**Finding the biaxial strain in the (10-10) plane that gives MgCdS2 (P3m1) a chosen volume per atom**

In this part I wanted to find out at which biaxial strain in the (10-10) plane the volume per atom of MgCdS2 (P3m1) reaches 23.04 Å³, within 0.03 Å³. To answer this I ran calculations with LDA in the unnamed plane-wave code. The settings available to me were -1, 0, +1 and +2 %, and no others.

I started at 0 % and got 22.87 Å³. Because stretching a crystal usually gives it more volume, and my value was too low, I tried +1 % next and obtained 23.06 Å³. Since this lies within the tolerance, I took it as the final result and stopped. Between the runs, the value should pass exactly 23.04 Å³ at about +0.89 %, according to an interpolation.